We seek, among 10 platinum-doped crystals, one whose change in volume per atom is -1.3 % within 0.1 %, calculating the change in volume per atom of one candidate at a time with PBEsol in VASP.

The table lists the distance to the site's neighbours of each candidate as obtained in earlier calculations.

| candidate | crystal structure | defect | mean distance to neighbours (Å) |
|---|---|---|---|
| Al2Cu | I4/mcm | Pt-doped, cell of 24 atoms | 2.57 |
| Cu3Ag3Au2 | P4mm | Pt-doped, cell of 32 atoms | 2.70 |
| Mg5Au | R32 | Pt-doped, cell of 24 atoms | 2.97 |
| HfCo2 | cubic Laves | Pt-doped, cell of 24 atoms | 2.49 |
| Zn2C | rutile | Pt-doped, cell of 24 atoms | 2.10 |
| CuAuSb2 | P-3m1 | Pt-doped, cell of 36 atoms | 2.76 |
| InFeCo2 | Heusler | Pt-doped, cell of 32 atoms | 2.64 |
| ThRu2 | I4_1/amd | Pt-doped, +1% biaxial strain in the (001) plane, cell of 24 atoms | 2.72 |
| YFe2Si2 | I4/mmm | Pt-doped, cell of 25 atoms | 2.37 |
| Zr2CuAgSi4 | P-4m2 | Pt-doped, cell of 32 atoms | 2.55 |

In earlier results for platinum-doped crystals, the change in volume per atom is mostly smaller where the distance to the site's neighbours is larger. This is used to select among the candidates.

Run 1, Pt-doped YFe2Si2: 1.4 %. Too high, so a crystal with a larger distance to the site's neighbours is next: Pt-doped CuAuSb2, with distance to the site's neighbours 2.76 Å. It gives 0.6 %. Too high. Next candidate, larger in distance to the site's neighbours: Pt-doped Mg5Au (2.97 Å), with -1.3 %. This crystal is the one sought, and the search ends.